Among 17 crystals that contain tin, I searched for one whose band gap is 2.60 eV to within 0.10 eV. Each candidate was calculated separately with r2SCAN in GPAW 26.7.0. The candidates and their known mean atomic mass are as follows.

| candidate | structure | mean atomic mass (u) |
|---|---|---|
| KYSn2O6 | Fm-3m | 46.1 |
| HfSiGeSnO8 | I-4m2 | 43.8 |
| AuSn2Pb2 | Ccc2 | 169.8 |
| Be2GeSnP4 | I-4 | 41.7 |
| Cu2AgSn | F-43m | 88.4 |
| Si3Ge2SnC2 | Pmm2 | 46.5 |
| CdGe2SnO7 | C2 | 44.4 |
| SnBi | rock salt | 163.8 |
| KSnF3 | cubic perovskite | 43.0 |
| CdSnF6 | R-3 | 43.1 |
| Si5Sn | P-3m1 | 43.2 |
| Si3Ge3Sn2 | Cm | 67.4 |
| Mg2SiSnN4 | C2 | 31.4 |
| AgAuSn6Bi2 | P2 | 143.5 |
| PtSnSe | P2_13 | 130.9 |
| Si2GeSnO8 | Pmmm | 31.3 |
| HfSi2Ge4SnO16 | Cm | 37.5 |

I guide the choice by a trend seen in earlier results for crystals that contain tin: those with a higher mean atomic mass mostly have a smaller band gap. Starting candidate: SnBi, result 0.00 eV. The result is below the target. Next came Si3Ge3Sn2, with a lower mean atomic mass of 67.4 u, which gave 0.00 eV. Since the value falls short of the target, I took Si2GeSnO8, whose mean atomic mass is lower at 31.3 u. The result was 3.22 eV. From a straight line through the last two results, the target lies at a mean atomic mass of about 38.3 u. The run for HfSi2Ge4SnO16, the nearest remaining candidate at 37.5 u, gave 2.87 eV. Since the value exceeds the target, I took KYSn2O6, whose mean atomic mass is higher at 46.1 u. The result was 2.68 eV. For KYSn2O6 I obtained 2.68 eV, which meets the target. In total I needed five runs.